The aim is to find, among 13 crystals that contain beryllium, one with a band gap of 8.515 eV (tolerance 0.300 eV). Each candidate is calculated in turn with HSE06@PBE in GPAW. The geometries come from an earlier PBEsol relaxation.

Candidates and their mean atomic mass, known beforehand:

| candidate | mean atomic mass (u) |
|---|---|
| Zn3BeO4 (I-42m) | 33.6 |
| ZnBeS2 (P6_3mc) | 34.6 |
| ZnBe2Cd3Se6 (P1) | 74.5 |
| Mg2Zn3BeTe6 (P3m1) | 84.9 |
| ZnBe2Cd3S6 (P1) | 51.1 |
| BeTe (wurtzite) | 68.3 |
| CsRbNa2Be2F8 (P3) | 31.0 |
| BeHgS2 (P6_3mc) | 68.4 |
| BeO (P4_2/mnm) | 12.5 |
| Zn4Be2Te3Se3 (Cm) | 74.9 |
| Zn2BeHgTe4 (Pmm2) | 106.3 |
| Zn2BeSe3 (I-4m2) | 62.8 |
| NaBeSb (P6_3/mmc) | 51.3 |

For crystals that contain beryllium, earlier results mostly pair a higher mean atomic mass with a smaller band gap, and this guides the search.

1. First up is Zn2BeHgTe4: 1.766 eV.
2. Below the target, hence ZnBeS2 next, whose mean atomic mass of 34.6 u is lower. Result: 3.954 eV.
3. Too low. Next is BeO, with the lower mean atomic mass of 12.5 u, giving 9.051 eV.
4. Too high. Next is CsRbNa2Be2F8, with the higher mean atomic mass of 31.0 u, giving 8.404 eV.

The target, 8.515 eV, is met within tolerance, so the search ends with this crystal after four runs.